**On the biaxial strain in the (10-10) plane needed for a given volume per atom in Mg (hcp)**

For Mg (hcp), the aim is a volume per atom of 23.8 Å³, within 0.1 Å³, and the biaxial strain in the (10-10) plane needed for it is sought through calculations with PET-OMAD-S in UPET. Runs could be performed at 0, +1.5, +3 and +4.5 % and at no other settings.

A first calculation at 0 % gives 22.4 Å³. Here the value was too low, and stretching a crystal usually gives it more volume. The next setting chosen on that basis was +1.5 %, giving 22.8 Å³. A straight line through the last two runs reaches the target at about +5.2 %. The nearest available setting is +4.5 %, which gives 23.8 Å³. Since this is within the tolerance of the target value, the search was complete after three runs.